# Films with (110) faces screened for work function

The task is to identify which of 11 films with (110) faces has a work function within 0.1 eV of 3.6 eV, calculating the work function with revPBE in SIESTA 5.4.2 for one candidate at a time.

For each candidate, the mean nearest-neighbour distance is known from earlier calculations:

```
candidate         crystal structure                    film  mean nearest-neighbour distance (Å)
PdSn4(110)                     Ccce                   8.6 Å                                2.779
AlNi(110)                 CsCl type                   8.2 Å                                2.473
W(110)                          bcc                   6.8 Å                                2.716
LaInCu2(110)                      –  7 Å, In at the surface                                2.842
LaMgAlAu(110)                 F-43m                   7.6 Å                                3.008
TiN(110)                  rock salt                   8.9 Å                                2.062
La3Sc2InCu6(110)                  –  7 Å, Sc at the surface                                2.872
LiAg(110)                 CsCl type                   9.0 Å                                2.757
BP(110)                 zinc blende                   4.8 Å                                1.953
La3InCu6Pd2(110)                  –  7 Å, Pd at the surface                                2.780
La3InCu6Au2(110)                  –  7 Å, Au at the surface                                2.802
```

Earlier results show a trend for films with (110) faces. Those whose mean nearest-neighbour distance is larger mostly have a smaller work function, and this guides the selection.

First, La3InCu6Au2(110) is calculated. Its work function is 2.5 eV. That is too low, so a crystal with a smaller mean nearest-neighbour distance comes next: W(110), with a mean nearest-neighbour distance of 2.716 Å. It gives 4.5 eV. A straight line through the last two results puts the target at a mean nearest-neighbour distance of about 2.755 Å. Of the remaining crystals, LiAg(110) comes nearest (2.757 Å) and gives 3.2 eV. With three runs completed, the results and the guiding rule narrow the mean nearest-neighbour distance of the wanted crystal to the range from 2.716 Å to 2.757 Å. The candidate list contains no untried crystal in this range, so the search ends here. The nearest result was 3.2 eV, for LiAg(110).